Aim: among 11 crystals of three elements, find one with a minimum direct gap of 4.41 eV, within 0.20 eV. Candidates are calculated one by one with HSE06@PBE in GPAW 26.7.0. Relaxation of the structures was done earlier with PBEsol, not with the method used here.

Each candidate's mean atomic mass is known beforehand and listed below.

```
candidate  structure  mean atomic mass (u)
InTl2Br3        Cmmm                127.22
SrSi6N8         Imm2                 24.55
LaSb3O8           Cm                 52.68
HfSnO4        P2_1/c                 60.20
KLaO2       P6_3/mmc                 52.50
AgBiF4          Cmmm                 65.47
Y3Si6N11        P4bm                 29.47
AlAsO4        P3_121                 27.65
Ge2SnN4         Imma                 45.71
Al2Ga3N5        Imm2                 33.32
AlNO4         P3_221                 17.50
```

The choice is guided by earlier results for crystals of three elements: a higher mean atomic mass has mostly come with a smaller minimum direct gap. LaSb3O8 comes first. Its minimum direct gap is 3.56 eV. Since the result falls short of the target, the next candidate is chosen with a lower mean atomic mass. This is Al2Ga3N5, with a mean atomic mass of 33.32 u, and its calculation yields 3.92 eV. To go up, the next choice is SrSi6N8, whose mean atomic mass of 24.55 u is lower. It gives 4.88 eV. A straight line through the last two results puts the target at a mean atomic mass of about 28.84 u. Of those left, Y3Si6N11 comes nearest (29.47 u) and gives 4.50 eV. With this result the search has found its crystal, after four runs.